The question was which of 16 crystals with the Heusler structure has a density of 13.2 g/cm³, within 0.3 g/cm³. I calculated the density one candidate at a time with PET-OMAD-S in UPET.

Below is the mean atomic mass of each candidate, which was known beforehand.

| candidate | mean atomic mass (u) |
|---|---|
| LiIn2Ru | 84.41 |
| TiInAu2 | 139.16 |
| LiTiIr2 | 109.81 |
| YInCu2 | 82.70 |
| LiIn2Pd | 85.75 |
| TaAlOs2 | 147.10 |
| Li2AgGe | 48.59 |
| Al2CuAg | 56.34 |
| TiCu2Pt | 92.51 |
| GaCu2Ir | 97.26 |
| Ga2IrRu | 108.18 |
| Ca2AgAu | 96.25 |
| LiGa2Pd | 63.20 |
| LiAl2Pd | 41.83 |
| LuInPd2 | 125.66 |
| TiNbRu2 | 85.73 |

Among crystals with the Heusler structure, a higher mean atomic mass has mostly gone with a higher density in earlier results. That steered which candidate I picked next.

LiIn2Pd came first and gave 8.2 g/cm³. That is too low, so the next candidate needed a higher mean atomic mass: TiInAu2, with 139.16 u. It gave 13.1 g/cm³. That matches the target of 13.2 g/cm³, so the search among the crystals ended here after two runs.